In this exercise, we search 8 crystals that contain niobium for one with an elastic constant C13 of 119 GPa, to within 3 GPa. Each candidate is calculated separately with MACE-MPA-0 in MACE.

Earlier calculations give the volume per atom of each candidate, listed in the table below.

\begin{tabular}{lr}
\hline
candidate & volume per atom (Å³) \\
\hline
Nb2CuRu (P4/mmm) & 15.7 \\
Ta2NbVC3 (R3m) & 11.8 \\
Ta2NbCo9 (P4/mmm) & 12.2 \\
ZrNb2WN4 (P3m1) & 11.1 \\
ZrNbPb2O6 (P4/m) & 14.2 \\
NbMo4 (I4/mmm) & 16.5 \\
NbNi4 (I4/m) & 12.2 \\
Nb2PtRu (P4/mmm) & 16.5 \\
\hline
\end{tabular}

For crystals that contain niobium, a larger volume per atom mostly goes with a lower elastic constant C13, according to earlier results. This helps us decide which candidate to try.

1. For NbNi4, our first candidate, the calculation gives 172 GPa.
2. The value is too high, so we choose Nb2CuRu, which has a larger volume per atom of 15.7 Å³. The calculation gives 119 GPa.

The result is within the tolerance, and this crystal is the one the search was after.